## Reaching a target density in GaAs (zinc blende) by varying the pressure

The task is to find the pressure that brings the density of GaAs (zinc blende) to 5.240 g/cm³, within 0.010 g/cm³. Each run is a WC calculation in SIESTA. Runs are available only at 0, 1, 2 and 3 GPa.

We begin at 0 GPa. The result is 5.173 g/cm³. At this point the value is too low. A known fact helps here: pressure raises the density. It points the search toward 2 GPa. The value for 2 GPa is 5.319 g/cm³. Fitting a straight line to the last two runs gives about 0.9 GPa. So the next run is at 1 GPa. It gives 5.247 g/cm³. This meets the target within the tolerance. The search took three runs.